This search addresses the pressure at which Al3InN4 (P3m1) attains a band gap of 1.473 eV (tolerance 0.007 eV), using VASP at the PBEsol level. The accessible settings were limited to 0, 5, 10 and 15 GPa, and no intermediate values were considered.

The first run, at 0 GPa, gives 1.378 eV.

The value from the first run at an extreme setting was found to be too low, which left settings on one side only. 10 GPa was taken next and gave 1.473 eV. The result falls within the tolerance, and the search was terminated at this point.